**Setting the share of Hf replaced by Zr to match a wanted lattice parameter c for HfRe2 (P6_3/mmc)**

At what share of Hf replaced by Zr does HfRe2 (P6_3/mmc) reach a lattice parameter c of 8.73 Å, to within 0.01 Å? To find out, we run PET-MAD-S 1.6 calculations in UPET 0.3.1 at several settings. Only the following settings are available for runs: 0, 25, 50, 75 and 100 %.

We start at 0 % and get 8.63 Å. With the first run at the end of the range already too low, every remaining candidate lies on one side. The workflow picks 25 % and obtains 8.69 Å. Drawing a straight line through the last two points puts the target near 42 %. We run at 50 %, the closest setting we can use, and get 8.73 Å. The result falls within the tolerance, which completes the search.